We want to find the biaxial strain in the (001) plane at which ZrHfTi2O8 (Pmmm) has a minimum direct gap of 1.79 eV, give or take 0.01 eV. To get there, we run PBEsol in VASP 6.6.1. The geometries come from an earlier relaxation with PBE. The runs are limited to -2, -1, 0, +1 and +2 %, with nothing in between.

Our first run is at 0 %, and it comes out at 1.85 eV. That's too high, and from one run we can't tell which way to go, so we try +1 %. It gives 1.82 eV.

If you draw a straight line through the last two points, it reaches the target near +2.0 %. So we go to +2 %, the closest available, and get 1.79 eV. This result meets the target within the tolerance, and with three runs made, we're finished.